The goal is a band gap of 1.715 eV, with a tolerance of 0.080 eV. We go through 9 crystals of space group P3m1 that contain carbon one at a time and calculate the band gap with HSE06 in VASP. Before these calculations, we relax all crystal structures with PBEsol.

The mean atomic mass of each candidate is already known and appears in the table below.

```
candidate  mean atomic mass (u)
TiSi2C3                      23
SiC7                         14
SnPbC2                       87
TiWCN                        64
Si9Ge2C                      34
Si3GeC4                      26
SrMg2CO                      33
Si2Ge2SnC                    55
TiSi5C6                      22
```

Earlier results for crystals of space group P3m1 that contain carbon show that those with a higher mean atomic mass mostly have a smaller band gap. This guides the choice of the next candidate.

For the first candidate, SiC7, the calculation yields a band gap of 1.914 eV. Too high, so we turn to TiSi5C6, whose mean atomic mass of 22 u is higher. It gives 1.750 eV. This crystal is the one the search looks for, so the search ends here.